We determine at what strain along [0001] under uniaxial stress the density of Ba3BPO7 (P6_3mc) comes to 4.707 g/cm³ within a tolerance of 0.004 g/cm³. The calculations are carried out with PBE in ABINIT. The setup permits computations at -1.5, -0.75, 0, +0.75 and +1.5 %, and no further settings are included in the series.

At +1.5 %, the starting point of the search, the result is 4.688 g/cm³.

As the current result is too low and stretching a crystal usually lowers its density, the search continues on the side this indicates, with +0.75 %. That run gives 4.708 g/cm³. This lies within the tolerance around the target of 4.707 g/cm³, so the search ends here after two runs.